## Ba2CdTeS6 (I4/m): finding the pressure that gives a chosen mean nearest-neighbour distance

At which pressure does the mean nearest-neighbour distance of Ba2CdTeS6 (I4/m) come to 2.650 Å, within 0.002 Å? I answered this with LDA calculations in SIESTA. Runs can be done at 0, 1.5, 3 and 4.5 GPa and at no other setting.

At 0 GPa, the first run gave 2.662 Å. The value so far is too high. Since pressure usually brings the atoms closer together, I moved to 3 GPa, which gave 2.647 Å. Since the target falls between the runs at 0 GPa and 3 GPa, I chose 1.5 GPa, between the two. It gave 2.655 Å. This search ended without a match. 1.5 GPa and 3 GPa are next to each other among the available settings, and their results enclose 2.650 Å, yet both fall outside the tolerance. I record 3 GPa as the closest, with 2.647 Å. Interpolating linearly between them puts the target at about 2.4 GPa.

The runs described above appear in the table below, earliest first.

| pressure (GPa) | mean nearest-neighbour distance (Å) |
|---|---|
| 0 | 2.662 |
| 3 | 2.647 |
| 1.5 | 2.655 |